At which share of K replaced by Cs does the mean nearest-neighbour distance of KCl (rock salt) reach 3.369 Å, to within 0.020 Å? Calculations with PET-MAD-S 1.6 in UPET 0.3.1 answer this. The choice is restricted to 0, 25, 50, 75 and 100 %.

The first run, at 100 %, gives 3.494 Å.

50 % comes next and gives 3.358 Å. The opening run, made at the end of the range, came out too high, which left only one direction to search.

This is close enough, and the search ends.